We want the biaxial strain in the (100) plane that brings the maximum atomic spin moment of SrFeCO2 (P4/mmm) to 2.142 μB. A deviation of up to 0.020 μB is accepted. The runs use PBEsol, in GPAW. Runs are only possible at -2.4, -1.2, 0, +1.2 and +2.4 %.

To begin, we take 0 %. This yields 2.013 μB.

The value is below the target. To find out which way to move, we add a run at -2.4 %. This gives 1.811 μB.

From the last two runs, a linear estimate gives roughly +1.5 %. The closest setting we can use is +1.2 %. There the value is 2.087 μB.

On a straight line through the last two results, the target lies at about +1.9 %. At +2.4 %, the nearest available setting, we get 2.152 μB.

The target is met, so the search finishes.